Among 13 crystals that contain cadmium, one with a formation energy of −1.763 eV/atom, within 0.070 eV/atom, was sought. The formation energy was calculated for one candidate at a time with CP2K 2026.2 at the LDA level.

The table below gives the volume per atom of each candidate, as obtained in earlier calculations.

```
candidate          volume per atom (Å³)
Y3AlCdS7 (P6_3)                   19.79
CdSnO3 (R-3)                      12.63
VCdO3 (Cmmm)                      15.66
ZnCdHgTe3 (Imm2)                  31.51
CdSn5Se6 (Cmm2)                   25.76
ZnCd4Se2S3 (Imm2)                 24.26
CdCu2SiTe4 (Aem2)                 27.25
ZnCdSe2 (P3m1)                    24.57
HgCdTe2 (P3m1)                    33.77
Cd2AsP3 (C2)                      21.94
Cd4TeSeS2 (P4mm)                  22.18
Cd2TeSe (R-3m)                    24.23
ZrCdCu2Te4 (Aem2)                 28.89
```

Earlier results for crystals that contain cadmium show that those with a larger volume per atom mostly have a higher formation energy. This is used to guide the choice of candidates.

1. A first calculation for ZnCdHgTe3 gave −0.302 eV/atom.
2. A result above the target was obtained, so Y3AlCdS7 was selected, having a smaller volume per atom of 19.79 Å³. The calculation gave −1.797 eV/atom.

This crystal is therefore the one that was sought, and the search is ended.